This section determines the pressure at which La2V2O9 (C2/m) attains a change in volume per atom of -5.4 %, within 0.3 %, using PBE calculations carried out in SIESTA 5.4.2. Calculations are available at 2.5, 5, 7.5 and 10 GPa and at no other settings.

Starting at 10 GPa gives a value of -7.2 %. Since the first run sat at a limit of the range and undershot, the remaining candidates all lie on one side. Of these, 7.5 GPa comes next, with a result of -5.5 %. The target of -5.4 % is thereby met within the tolerance, after two runs in all.